**Search for a specified effective electron mass among crystals that contain sodium**

The task is to identify which of 11 crystals that contain sodium has an effective electron mass of 0.470 mₑ, within 0.020 mₑ. The effective electron mass is calculated for one candidate at a time with PBE+D4 in CP2K 2026.2. Structural relaxation was carried out in advance with PBEsol, not with the method used for the values reported here. The following table summarises the band gap of the candidates, taken from earlier calculations.

```
candidate,structure,band gap (eV)
Na3As2PBr2,Fmm2,0.7
Na2Cu3AgCl6,P31m,0.8
RbNaLi2O2,Pmn2_1,1.7
NaCuCl2,Amm2,0.6
KNaH2O2,Pm,2.9
NaAgCl2,Amm2,1.7
Na7LiO4,C2/m,1.4
NaLi2F3,P2_1/m,7.5
NaCu3Ag2Cl6,P31m,0.5
NaLiCl2,Amm2,5.0
NaLiSe2,P6_3/mmc,0.3
```

The selection relies on a trend seen in earlier results for crystals that contain sodium: those with a larger band gap mostly have a larger effective electron mass.

Starting with NaCu3Ag2Cl6, the calculation yields an effective electron mass of 0.251 mₑ. Since the result falls short of the target, the next candidate should have a larger band gap. This is RbNaLi2O2 (1.7 eV), which gives 0.462 mₑ. This is the crystal in question, and no further candidates are examined.